# Which biaxial strain in the (001) plane gives Sr2HfMnO6 (P4/mmm) the mean nearest-neighbour distance we want?

At which biaxial strain in the (001) plane does the mean nearest-neighbour distance of Sr2HfMnO6 (P4/mmm) reach 2.106 Å, within 0.002 Å? We answer this with PET-OMat-S calculations in UPET. The settings you can choose from are -2.4, -1.2, 0, +1.2 and +2.4 %, and nothing in between can be run.

We start at 0 % and get 2.131 Å. The current value is too high. We know that stretching a crystal usually moves its atoms apart. That points to -1.2 % as the next setting, and it gives 2.119 Å. From a straight line through the last two points, the target should lie near -2.5 %. The closest setting we can use is -2.4 %, and there the result is 2.107 Å. The result is within the tolerance, and the search is finished after three runs.